Calculations with PBEsol in VASP determine the biaxial strain in the (110) plane that brings the electronic permittivity of TlCl (rock salt) to 4.56 within 0.01. Calculations can be run at -2, -1, 0, +1 and +2 % and at no other settings.

Run 1 at 0 %: 4.66. Too high, direction unknown from one run. Second run at +1 % gives 4.61. A straight line through the last two results points to about +2.0 %. The nearest setting, +2 %, gives 4.56. That matches 4.56 within tolerance, and the search stops here, after three runs.

The runs described above, in order:

| strain (%) | electronic relative permittivity |
|---|---|
| 0 | 4.66 |
| 1 | 4.61 |
| 2 | 4.56 |